This section asks which biaxial strain in the (001) plane gives Sc2ZnO4 (spinel) a minimum direct gap of 3.022 eV, within 0.001 eV. Each run is a PBEsol calculation in the unnamed plane-wave code. The choice is restricted to the settings -2, -1, 0, +1 and +2 %, since runs are possible at these values only.

The search begins at +1 %, with a result of 2.972 eV. Since the result is too low and the direction is not yet known, a second run at +2 % is needed. It yields 2.932 eV. A linear estimate through the two most recent results points to about -0.2 %. At 0 %, the nearest setting available, we get 3.013 eV. We are heading in the right direction but are not there yet. A run at -2 %, further along, gives 3.022 eV. With the result inside the tolerance around the target of 3.022 eV, the search is complete.

The table below lists all of these runs in the order in which they were made.

| strain (%) | minimum direct gap (eV) |
|---|---|
| 1 | 2.972 |
| 2 | 2.932 |
| 0 | 3.013 |
| -2 | 3.022 |